Among 8 sheets that contain sulfur, a crystal with an interlayer binding energy of 0.11 J/m², within 0.01 J/m², is sought. Candidates are calculated one after the other with LDA in VASP.

Below, the candidates are listed together with their layer spacing, known from earlier calculations.

| candidate | form | layer spacing (Å) |
|---|---|---|
| MoTeS | turned 180°, S over Te | 7.14 |
| ZrSeS | parallel, Se over Zr | 6.01 |
| WS2 | turned 180°, S over W | 6.08 |
| NbSeS | turned 180°, Se over a hollow | 5.91 |
| ZrS2 | parallel, S over S | 6.20 |
| SnS2 | turned 180°, S over a deeper S | 5.72 |
| WSeS | parallel, S over Se | 6.97 |
| GaInS2 | turned 180°, S over a hollow | 7.75 |

For sheets that contain sulfur, it is known from earlier results that a larger layer spacing mostly goes with a lower interlayer binding energy. Candidates are chosen with this in mind.

A first calculation was made for WSeS, giving 0.08 J/m². Since the result was too low, ZrS2 was chosen next for its smaller layer spacing of 6.20 Å. A value of 0.11 J/m² was obtained. The result matches the target, 0.11 J/m², and this crystal is accepted. The search is completed after two runs.